Target: an ionisation energy of 5.15 eV within 0.20 eV, among 8 films that contain fluorine. Each candidate was calculated individually with PBEsol using GPAW.

The candidates and their mean nearest-neighbour distances, as obtained in earlier calculations, are as follows.

```
candidate	crystal structure	film	mean nearest-neighbour distance (Å)
Cs5Cl3F2(110)	–	14 Å, F at the surface	3.2253
AlF3(10-10)	R-3c	4.3 Å	1.7576
NaAsClF5(001)	–	8 Å, Cl at the surface	1.8869
Cs2InAgF6(110)	Fm-3m	12.7 Å	2.3035
BaCdAsF(100)	P4/nmm	8.8 Å	2.6016
LaVN2F2(110)	Imma	8.0 Å	1.8719
SiGe2F(001)	–	10 Å, H-capped, F at the surface	2.0475
BaIF(100)	P4/nmm	11.5 Å	2.8858
```

Among films that contain fluorine, a larger mean nearest-neighbour distance has mostly gone with a lower ionisation energy in earlier results, and the selection was made accordingly.

For AlF3(10-10), the first candidate, the calculated ionisation energy is 9.95 eV. To lower the result, a candidate with a larger mean nearest-neighbour distance was selected: BaIF(100), with 2.8858 Å. It gives 5.15 eV. This crystal meets the criterion, and the search stops here.